**Search among crystals that contain gallium for a target formation energy**

Goal: find among 13 crystals that contain gallium a crystal whose formation energy is -0.32 eV/atom, within 0.04 eV/atom. Each candidate was calculated separately with LDA in CP2K.

The table below lists the volume per atom of each candidate, taken from earlier calculations.

```
candidate,volume per atom (Å³)
AlGaIn2As4 (Amm2),24.80
GaIn3Se4 (P3m1),27.22
Ga2Te2Se (R-3m),23.86
Al2Ga2AsN3 (Cm),13.14
Ga4BiSb2P (I-4),26.12
Al3Ga2InSb4P2 (C2),25.93
Sc2GaIn2N5 (Imm2),11.23
AlGaBSb3 (Cm),23.40
Al2GaInN4 (P-42m),11.59
Ga2PN (R3m),15.29
AlGa2Tl3Se3S3 (Cm),24.65
CaGa2 (I4_1/amd),21.21
InGaZnO4 (Imma),11.33
```

Among crystals that contain gallium, a larger volume per atom had mostly gone with a higher formation energy in earlier results, and we chose candidates accordingly.

The first candidate was Al3Ga2InSb4P2, and its formation energy came out as -0.24 eV/atom.

This was too high, so a crystal with a smaller volume per atom came next: AlGaIn2As4, whose volume per atom is 24.80 Å³. It gave -0.30 eV/atom.

The result was within the tolerance, and the search ended with this crystal.